The target was a maximum zone-centre phonon frequency without LO shift of 621.08 cm⁻¹, within 20.00 cm⁻¹, among 14 crystals that contain nitrogen. Calculations used BLYP in SIESTA, one candidate at a time. The mean atomic mass of each candidate was already known and is listed below.

```
candidate          mean atomic mass (u)
MoN (WC type)                      55.0
Mg3ZnN (Pm-3m)                     30.5
Ta6CN2 (P312)                     125.1
ZnCd3N (Pm-3m)                     83.3
GaAl3N4 (P-4m2)                    25.8
W2MoN3 (Amm2)                      84.3
Al2PN (P3m1)                       24.7
ScN (zinc blende)                  29.5
ScCu2IN2 (I-4m2)                   54.5
ZnNi3N (Pm-3m)                     51.1
AlB2PN2 (P3m1)                     17.9
AlN (zinc blende)                  20.5
ZrMo3N4 (P2/m)                     54.4
MgSiN2 (R3m)                       20.1
```

The choice of candidates followed a trend seen in earlier results for crystals that contain nitrogen: where the mean atomic mass was higher, the maximum zone-centre phonon frequency without LO shift was mostly lower.

The search began with AlB2PN2, which gave 1008.50 cm⁻¹. The result lay above the target. The next candidate, ZnCd3N, had a higher mean atomic mass (83.3 u) and gave 355.03 cm⁻¹. A straight line through the two latest results set the target near a mean atomic mass of 56.7 u, so MoN, at 55.0 u, was calculated next. It gave 447.42 cm⁻¹. Since the value fell short of the target, Al2PN was chosen for its lower mean atomic mass of 24.7 u. Its result was 610.69 cm⁻¹. This crystal met the target, so the search stopped here.